The aim is a minimum direct gap of 2.60 eV for Ba3Ti2SnO9 (Amm2), within 0.01 eV, and the strain along [001] under uniaxial stress needed for it is determined by calculation (PBE, VASP 6.6.1). Only the settings 0, +0.8, +1.6 and +2.4 % are available for the runs.

A first run was made at 0 %, giving 2.44 eV. The first run used an extreme setting and gave too low a value. The search can therefore proceed in one direction only, and +0.8 % is selected next. The result is 2.51 eV.

The linear estimate based on the last two runs is about +1.83 %. Since +1.6 % is the nearest available setting, it was chosen, giving 2.60 eV. The value is accepted, since it falls within the tolerance of the target. The search ends after three runs.

For reference, the runs are tabulated below in the sequence in which they were performed.

```
strain (%)  minimum direct gap (eV)
0                              2.44
0.8                            2.51
1.6                            2.60
```